The search covers 14 films that contain indium, with an electron affinity of 2.9 eV, within 0.1 eV, as the aim. One candidate at a time is calculated with PBEsol in VASP. For each candidate the band gap is known from earlier calculations and appears in the following table.

```json
[
  {"candidate": "GaInAs2(11-20)", "crystal structure": "P3m1", "film": "4.1 Å", "band gap (eV)": 1.68},
  {"candidate": "Ga3InN4(010)", "crystal structure": "Cm", "film": "8.2 Å", "band gap (eV)": 1.14},
  {"candidate": "Al5InN6(010)", "crystal structure": "C2/m", "film": "8.9 Å", "band gap (eV)": 0.26},
  {"candidate": "AlGa2In2As5(11-20)", "crystal structure": "R3m", "film": "8.3 Å", "band gap (eV)": 1.03},
  {"candidate": "In6AsP5(010)", "crystal structure": "Cm", "film": "6.3 Å", "band gap (eV)": 0.43},
  {"candidate": "Al2InPN2(11-20)", "crystal structure": "P3m1", "film": "5.2 Å", "band gap (eV)": 0.52},
  {"candidate": "Li2ScInO4(100)", "crystal structure": "I-4m2", "film": "4.2 Å", "band gap (eV)": 2.47},
  {"candidate": "RbInBr4(010)", "crystal structure": "P2_1/c", "film": "3.6 Å", "band gap (eV)": 2.38},
  {"candidate": "AlIn2AsP2(010)", "crystal structure": "Cm", "film": "8.2 Å", "band gap (eV)": 1.25},
  {"candidate": "LiInTe2(11-20)", "crystal structure": "P3m1", "film": "4.5 Å", "band gap (eV)": 2.14},
  {"candidate": "AlGa3InP5(11-20)", "crystal structure": "R3m", "film": "7.8 Å", "band gap (eV)": 1.20},
  {"candidate": "In4SbAsP2(010)", "crystal structure": "Cm", "film": "6.4 Å", "band gap (eV)": 0.36},
  {"candidate": "Al3Ga2InN6(010)", "crystal structure": "Cm", "film": "14.4 Å", "band gap (eV)": 2.13},
  {"candidate": "AlGaIn3P5(11-20)", "crystal structure": "R3m", "film": "6.1 Å", "band gap (eV)": 0.54}
]
```

In films that contain indium, as earlier results show, the electron affinity mostly falls as the band gap rises, being smaller where the band gap is larger, and the choice follows this. Starting with AlGaIn3P5(11-20), the result is 4.8 eV. Since the result lies above the target, the next candidate should have a larger band gap. The choice is Li2ScInO4(100) (2.47 eV), giving 2.9 eV. The crystal sought is thus found, its value meeting the target of 2.9 eV within the tolerance.